Finding the biaxial strain in its plane that gives MoSeS (single layer) a target mean nearest-neighbour distance

At which biaxial strain in its plane does the mean nearest-neighbour distance of MoSeS (single layer) reach 2.4035 Å, within 0.0020 Å? You answer this with Stillinger-Weber calculations in LAMMPS 22 Jul 2025. You can run the calculation only at -2, -1, 0, +1 and +2 %.

At 0 %, the first calculation yields 2.4275 Å. The current value is too high. From physics we know that stretching a crystal usually moves its atoms apart, so −1 % is the sensible next choice. It yields 2.4155 Å. The last two runs, joined by a straight line, suggest about −2.0 %. The closest available choice is −2 %, and it yields 2.4036 Å. The value is within the tolerance, and the search ends after three runs.